# Search over share of Ni replaced by Li for a set density in NiH (rock salt)

This brief seeks the share of Ni replaced by Li that brings the density of NiH (rock salt) to 4.258 g/cm³ within 0.400 g/cm³, using PBEsol in Quantum ESPRESSO 7.5. Runs can be performed only at 0, 25, 50 and 100 %.

Starting at 25 % gives 6.358 g/cm³. Too high, but a single run cannot show which way to go. A second run at 100 % gives 0.837 g/cm³. The straight line through the two most recent runs meets the target at about 54 %. At 50 %, the nearest setting, the result is 4.537 g/cm³. The result is close enough to the target, and no further runs are needed.